### The thickness of a film with (001) faces at which Pd (fcc) reaches a target mean nearest-neighbour distance

The question here is which thickness of a film with (001) faces sets the mean nearest-neighbour distance of Pd (fcc) to 2.7261 Å, within 0.0010 Å, and we answer it with EAM calculations in LAMMPS 22 Jul 2025. Only the settings 5.9, 9.8, 13.7 and 17.6 Å are open to calculation.

A first calculation at 17.6 Å gives 2.7311 Å.

A first result above the target at the outermost setting leaves only one direction open. The search therefore turns to 9.8 Å and finds 2.7175 Å.

With the target between the values at 9.8 Å and 17.6 Å, we choose 13.7 Å in between and get 2.7255 Å.

The result meets the target within the tolerance, and the search stops after three runs.